Target: a mean nearest-neighbour distance of 2.1917 Å for InN (wurtzite), within 0.0008 Å. The setting varied is biaxial strain in the (0001) plane, and each run uses PBE+D3 in CP2K. No settings other than 0, +0.5, +1 and +1.5 % are available for calculation.

A first run at 0 % yields 2.1811 Å. So far the value is too low. It is known that stretching a crystal usually moves its atoms apart. Accordingly, +0.5 % is tried next and gives 2.1866 Å. Drawing a straight line through the last two results gives about +0.96 %, so the next run is at +1 %, the nearest setting. It gives 2.1922 Å. The result is close enough to the target, and no further runs are needed.